The task: among 8 films that contain tantalum, find one whose electron affinity is 5.4 eV, within 0.1 eV. We run LDA in Quantum ESPRESSO for one crystal at a time. Here is the band gap of each candidate, as found in earlier calculations.

```
candidate       crystal structure    film  band gap (eV)
TaNbO5(100)                Pmn2_1   9.5 Å            2.1
TaAlO4(100)                 I-4m2   3.8 Å            4.2
Li2TaNbN4(010)               C2/m   7.6 Å            0.5
TaNO(001)                  P2_1/c   7.6 Å            1.8
LaTaO4(001)                P2_1/c   7.6 Å            4.0
LiTaO3(11-20)                 R3c   5.1 Å            3.9
TaSeN(010)                 P2_1/c   5.7 Å            0.4
Ta2O5(110)                   Cmmm  11.0 Å            2.4
```

Earlier results give us a rule of thumb for films that contain tantalum. When the band gap is larger, the electron affinity is mostly smaller. This guides which candidate we try.

1. Our first calculation is for Ta2O5(110). It gives 4.4 eV.
2. We are below the target. So we look for a smaller band gap. TaNO(001), at 1.8 eV, gives 5.4 eV.

It meets the target within the tolerance. We have found our crystal.